Search for a target work function among films that contain carbon

Calculations with r2SCAN in VASP, carried out for one candidate at a time, are used to find which of 13 films that contain carbon has a work function of 4.32 eV within 0.08 eV. From earlier calculations, the candidates have the following values of mean nearest-neighbour distance.

| candidate | crystal structure | film | mean nearest-neighbour distance (Å) |
|---|---|---|---|
| HfTi2CN2(010) | Immm | 4.4 Å | 2.11 |
| Hf4CN(010) | Cmmm | 7.5 Å | 2.22 |
| LiC6(10-10) | P6/mmm | 7.5 Å | 1.48 |
| Zr2CN(11-20) | R-3m | 9.8 Å | 2.23 |
| YNi2B2C(100) | I4/mmm | 3.5 Å | 1.80 |
| TiMoC2(11-20) | R-3m | 9.1 Å | 2.10 |
| TiMoC(100) | I-4m2 | 6.3 Å | 2.03 |
| Si2GeC5(010) | Cm | 7.5 Å | 1.68 |
| TiTaC(11-20) | P3m1 | 7.6 Å | 2.08 |
| TiVCN(110) | P4/mmm | 8.3 Å | 2.01 |
| Zr2TaC3(10-10) | P-3m1 | 11.2 Å | 2.19 |
| HfTaC2(11-20) | R-3m | 9.6 Å | 2.17 |
| V2AsC(11-20) | P6_3/mmc | 7.7 Å | 2.12 |

Among films that contain carbon, a larger mean nearest-neighbour distance has in earlier results mostly gone together with a smaller work function, and the selection follows this relation.

Calculated first, TiTaC(11-20) has a work function of 3.33 eV. As the result falls short of the target, the next candidate has a smaller mean nearest-neighbour distance. This is YNi2B2C(100), at 1.80 Å, which gives 4.29 eV. This crystal is therefore the one sought, and the search ends.